The aim was to find the pressure at which the band gap of KNiF3 (cubic perovskite) reached 0.31 eV, within 0.01 eV. This was answered with PBEsol calculations in the unnamed code. The set of settings was fixed in advance at -2, -1, 0, 0.3, 0.7, 1.5, 3, 5 and 7.5 GPa, so runs could be made at these values only.

The run at 0 GPa came first and gave 0.44 eV. The result exceeded the target, but a single run gave no direction. A second run at −2 GPa gave 0.49 eV. A linear estimate from the last two runs put the target at about 5.20 GPa. The run was made at 5 GPa, the nearest available, and gave 0.31 eV. This was within the tolerance, and the search ended after three runs.

The following table lists the runs in the order they were made.

```
pressure (GPa),band gap (eV)
0,0.44
-2,0.49
5,0.31
```